# Pressure and the mean nearest-neighbour distance of ZrTiSiGe (Pm)

At which pressure does the mean nearest-neighbour distance of ZrTiSiGe (Pm) reach 2.6075 Å, within 0.0020 Å? We answer this with PBEsol calculations in the unnamed plane-wave code. Runs are restricted to 0, 4, 8 and 12 GPa, and no other settings can be requested.

The search begins at 12 GPa, with a result of 2.5909 Å.

So far the result is too low. It is known that pressure usually brings the atoms closer together, so 4 GPa is the next setting to try. It gives 2.6250 Å.

From a linear estimate the target lies at about 8.1 GPa. Running at the nearest setting, 8 GPa, yields 2.6073 Å.

That is close enough to the target of 2.6075 Å, and no further runs are needed.